# Finding a target minimum direct gap for Sc3Al3Ga2P8 (Cmm2) by varying the biaxial strain in the (001) plane

Our question is simple to state: what biaxial strain in the (001) plane brings the minimum direct gap of Sc3Al3Ga2P8 (Cmm2) to 1.26 eV, to within 0.01 eV? Calculations with r2SCAN in VASP will tell us. Runs are available at -1.6, -0.8, 0, +0.8 and +1.6 % and at no other settings.

We start at 0 % and get 1.17 eV. This falls short of the target. To find out which way to move, we make a second run at -1.6 %, which gives 1.07 eV.

From a linear estimate through the last two runs we get about +1.44 %, so we run at the nearest available setting, +1.6 %. It gives 1.26 eV. We are now close enough to the target of 1.26 eV, and the search is complete after three runs.